### Tuning the density of MgMn5Se3S3 (P3m1) by biaxial strain in the (10-10) plane

The question is at which biaxial strain in the (10-10) plane the density of MgMn5Se3S3 (P3m1) reaches 3.443 g/cm³, within 0.009 g/cm³. It is answered by calculations with MACE-MPA-0 in MACE 0.3.16. At settings other than -3, -1.5, 0, +1.5 and +3 %, no runs could be done.

The first run, at 0 %, gives 3.523 g/cm³.

It is known that stretching a crystal usually lowers its density. With the current value too high, the search therefore moves to +3 %, where the result is 3.446 g/cm³. This lies within the tolerance, and the search ends after two runs.